The biaxial strain in the (010) plane is sought at which Ti2SiGe (C2/m) has a volume per atom of 14.379 Å³ (tolerance 0.030 Å³). Runs are done with PBEsol in VASP 6.6.1. No settings other than -3.6, -2.4, -1.2 and 0 % can be run.

At 0 %, the first calculation yields 14.888 Å³. Status: the value is too high. It is known that stretching a crystal usually gives it more volume. Setting -2.4 % lies on the side this indicates, and its result is 14.522 Å³. Fitting a straight line to the last two results puts the target near -3.3 %. A run at -3.6 %, the nearest available setting, yields 14.365 Å³. That meets the target of 14.379 Å³ within the set tolerance, so no further runs are needed.